Among 12 crystals of two elements, we calculate the linear thermal expansion coefficient at 300 K of one candidate at a time with PBEsol in VASP 6.6.1, looking for one within 0.6 ×10⁻⁶/K of 11.2 ×10⁻⁶/K.

The table below collects the bulk modulus of each candidate, taken from earlier calculations.

\begin{tabular}{lrr}
\hline
candidate & structure & bulk modulus (GPa) \\
\hline
CaSe & P6\_3/mmc & 40 \\
InAu2 & I4/mmm & 115 \\
LaHg & CsCl type & 59 \\
LuB2 & P6/mmm & 188 \\
LaCu5 & P6/mmm & 112 \\
HfMo2 & cubic Laves & 214 \\
MgB2 & P6/mmm & 153 \\
CaPb3 & Cu3Au type & 44 \\
GeO2 & Pa-3 & 257 \\
BaNa2 & P6\_3/mmc & 9 \\
Si7Sn & R3m & 82 \\
InPd & CsCl type & 137 \\
\hline
\end{tabular}

Previous results give us a rule of thumb for crystals of two elements. When their bulk modulus is higher, their linear thermal expansion coefficient at 300 K is mostly smaller, and this guides the choice.

First up is Si7Sn, and its linear thermal expansion coefficient at 300 K is 2.9 ×10⁻⁶/K. That falls short of the target, which points to a lower bulk modulus. The choice is CaSe, with a bulk modulus of 40 GPa, and it comes out at 11.0 ×10⁻⁶/K. That matches the target of 11.2 ×10⁻⁶/K, so this crystal is the one the search was after.